At which biaxial strain in the (0001) plane does the minimum direct gap of Ga2AsP (P3m1) reach 1.49 eV, within 0.02 eV? We answer this with HSE06@PBE calculations in GPAW. We did not relax the structures again. They had been relaxed with PBEsol before. The available settings are 0, +0.8, +1.6 and +2.4 %. Runs at any other setting are not possible.

The first setting is 0 %. It gives 1.62 eV. The first run already sat at an end of the range and came out too high. So the search can only move in one direction. We try +1.6 % next. It gives 1.34 eV. A straight line through the last two runs reaches the target at about +0.74 %. The nearest available setting is +0.8 %. It gives 1.48 eV. That is within the tolerance, so the search stops here.

The runs are summed up in the table that follows. They appear in the order in which they were made.

| strain (%) | minimum direct gap (eV) |
|---|---|
| 0 | 1.62 |
| 1.6 | 1.34 |
| 0.8 | 1.48 |